The task for YNbO4 (Cmmm) is to find the pressure that brings its lattice parameter c to 3.189 Å, within 0.001 Å, using LDA calculations in SIESTA 5.4.2. Only 0, 1.5, 3 and 4.5 GPa are available as settings for the runs.

First run at 0 GPa: 3.204 Å.

Result too high at this point. It is known that pressure usually shortens the lattice parameters. Following that, 3 GPa was tried and gave 3.195 Å.

Drawing a straight line through the two latest results puts the target at about 5.0 GPa, so 4.5 GPa is used as the nearest available setting. Result: 3.190 Å.

This meets the tolerance. Search finished.